**Pressure that gives Sb2Te3 (R-3m) the wanted maximum zone-centre phonon frequency without LO shift**

The goal is a maximum zone-centre phonon frequency without LO shift of 191.4 cm⁻¹ for Sb2Te3 (R-3m), within 1.0 cm⁻¹. The setting varied is the pressure. Calculations use PBE+D3(BJ) in VASP. Only the settings 0, 2, 4, 6 and 8 GPa are available for runs.

The starting setting is 0 GPa. The calculated value there is 167.7 cm⁻¹. An extreme setting was used first. Its result is too low. This leaves the settings on one side only. The workflow selects 2 GPa from them and obtains 172.4 cm⁻¹.

Fitting a straight line to the last two runs gives an estimate of 10.1 GPa. The run is made at 8 GPa, the nearest available setting. The result is 191.4 cm⁻¹. The run at 8 GPa gives 191.4 cm⁻¹. This meets the target of 191.4 cm⁻¹. The search took three runs.